## Search among crystals of space group P4/mmm that contain fluorine for a target mean nearest-neighbour distance

The mean nearest-neighbour distance of 11 crystals of space group P4/mmm that contain fluorine is calculated one by one with PBEsol in GPAW until one comes to 3.0529 Å within 0.0200 Å. For every candidate the mean atomic mass is available beforehand:

```
candidate  mean atomic mass (u)
TlH2F                        56
RbKHg2F6                     64
RbKCd2F6                     46
AlGaF6                       26
Sn3PbF12                     49
In2BrF                       82
RbKZn2F6                     37
KFeF3                        30
K2CuBiF6                     46
BaAlS2F                      49
K2SnPbF6                     52
```

Within crystals of space group P4/mmm that contain fluorine, earlier data link a higher mean atomic mass with a larger mean nearest-neighbour distance in most cases. This guides the choice, and the rule is not applied beyond crystals of space group P4/mmm that contain fluorine. First candidate: KFeF3, giving 2.2108 Å. Below target, so a higher mean atomic mass is needed. In2BrF, at 82 u, gives 3.0541 Å. In2BrF comes out at 3.0541 Å, within tolerance, and the search ends after two runs.